Target: formation energy equal to -0.54 eV/atom within 0.10 eV/atom, among 15 crystals that contain tungsten. Method PBEsol, code SIESTA 5.4.2, one candidate per run. Earlier calculations give the following mean nearest-neighbour distances for the candidates:

```json
[
  {"candidate": "Sr2CdWO6 (Imm2)", "mean nearest-neighbour distance (Å)": 2.1034},
  {"candidate": "WMoO6 (P6/mmm)", "mean nearest-neighbour distance (Å)": 1.9032},
  {"candidate": "AlW (Cmmm)", "mean nearest-neighbour distance (Å)": 2.6876},
  {"candidate": "NbW3Si8 (C2/m)", "mean nearest-neighbour distance (Å)": 2.6181},
  {"candidate": "W3MoO12 (R-3)", "mean nearest-neighbour distance (Å)": 1.9024},
  {"candidate": "LuWO4 (Cmmm)", "mean nearest-neighbour distance (Å)": 1.9935},
  {"candidate": "RuW2MoC4 (Pmm2)", "mean nearest-neighbour distance (Å)": 2.1681},
  {"candidate": "Hf3W2MoN6 (P3)", "mean nearest-neighbour distance (Å)": 2.0816},
  {"candidate": "WMo3N2 (Imm2)", "mean nearest-neighbour distance (Å)": 2.1022},
  {"candidate": "W3Mo (R-3m)", "mean nearest-neighbour distance (Å)": 2.7307},
  {"candidate": "CrWO6 (P4/mmm)", "mean nearest-neighbour distance (Å)": 1.8311},
  {"candidate": "AgPtW3Mo3 (Pmmm)", "mean nearest-neighbour distance (Å)": 2.7829},
  {"candidate": "TaW6 (Fmmm)", "mean nearest-neighbour distance (Å)": 2.7304},
  {"candidate": "Ni3WSi3Ge (Pm)", "mean nearest-neighbour distance (Å)": 2.3555},
  {"candidate": "Rb2WCl6 (Fm-3m)", "mean nearest-neighbour distance (Å)": 2.6153}
]
```

Previous results for crystals that contain tungsten say that a larger mean nearest-neighbour distance mostly means a higher formation energy, at least within this group. The search relies on that. I started with Sr2CdWO6. Result: -2.52 eV/atom. That is below target. Next is W3Mo, with a larger mean nearest-neighbour distance of 2.7307 Å. Result: 0.00 eV/atom. From a straight-line estimate the target should lie at a mean nearest-neighbour distance of about 2.5963 Å. Next is Rb2WCl6 (2.6153 Å), giving -1.54 eV/atom. A linear estimate through the last two runs gives about 2.6902 Å in mean nearest-neighbour distance. The closest candidate not yet run is AlW, at 2.6876 Å. It gives 0.00 eV/atom. Linear estimate from the last two points: mean nearest-neighbour distance about 2.6622 Å. Nearest candidate left: NbW3Si8 at 2.6181 Å. Result: -0.48 eV/atom. That is close enough to -0.54 eV/atom to be within the tolerance, so this crystal is the one sought.